**Selecting one of the crystals of space group C2/m that contain oxygen by its volume per atom**

The volume per atom of 15 crystals of space group C2/m that contain oxygen is not yet known. One with 12.289 Å³, within 0.300 Å³, is wanted. They are calculated one at a time with PBEsol in VASP 6.6.1.

The candidates and their known mean atomic mass are as follows:

```
candidate   mean atomic mass (u)
LiO                        11.47
Mg5Sn2O7                   33.64
Si3CO8                     18.69
Li3Al2NiO6                 19.12
HfW3O8                     71.50
TlCu7O4                    59.43
Nb8Ag2O21                  41.77
LiInO                      45.92
Na3GaO3                    26.67
InBiO3                     74.36
VW3O8                      60.87
YTaO4                      55.64
AlRuBi2O6                  64.20
Mg2Mn3O8                   26.26
Sr2TaRuO6                  55.33
```

Among crystals of space group C2/m that contain oxygen, those with a higher mean atomic mass mostly have a larger volume per atom. Earlier results show this. The search uses it.

The first candidate is InBiO3. Its volume per atom comes out at 14.803 Å³. That is too high. The next candidate has a lower mean atomic mass. It is Sr2TaRuO6, at 55.33 u, and it gives 12.418 Å³. This is the crystal that was sought. The search ends.